At which pressure does the effective hole mass of NaBr (rock salt) reach 0.826 mₑ, within 0.005 mₑ? Calculations with LDA+SOC in Elk answer this. Before these calculations, the structures were relaxed with r2SCAN. Calculations can be done at 0, 1.5, 3 and 4.5 GPa and at no other setting.

A first calculation at 0 GPa yields 0.876 mₑ.

A value that is too high at the outermost setting leaves a single direction open. The search therefore continues with 1.5 GPa and obtains 0.829 mₑ.

That meets the target: at 1.5 GPa the value is 0.829 mₑ, after two runs.